A search among crystals that contain magnesium for a chosen elastic constant C11

Among 9 crystals that contain magnesium, one was sought whose elastic constant C11 came to 163 GPa, to within 7 GPa. The candidates were calculated one by one with SevenNet-0, using SevenNet. The table below lists the formation energy of the candidates, taken from earlier calculations.

| candidate | structure | formation energy (eV/atom) |
|---|---|---|
| Mg4Zn4Se3S5 | R3m | -1.04 |
| MgGeO3 | R-3 | -2.16 |
| MgZnO2 | P3m1 | -2.07 |
| Mg3Sb2 | P-3m1 | -0.33 |
| Li2MgPbP2O8 | P-3 | -2.35 |
| MgZnSn2O6 | R3 | -1.84 |
| Mg4TeSeS2 | R3m | -1.21 |
| MgFeGe | P-62m | -0.22 |
| MgCuO2 | P3m1 | -1.54 |

Earlier results for crystals that contain magnesium had shown that those with a higher formation energy mostly had a lower elastic constant C11, and this guided the choice. The first candidate was MgZnSn2O6, whose elastic constant C11 came out at 255 GPa. Since the result was too high, the search moved to Mg4Zn4Se3S5, a crystal with a higher formation energy of -1.04 eV/atom. Its value was 89 GPa. A straight line through the last two results put the target at a formation energy of about -1.40 eV/atom. Of the candidates left, MgCuO2 came nearest, at -1.54 eV/atom, and it gave 164 GPa. With this, the crystal in question had been found, and the search concluded.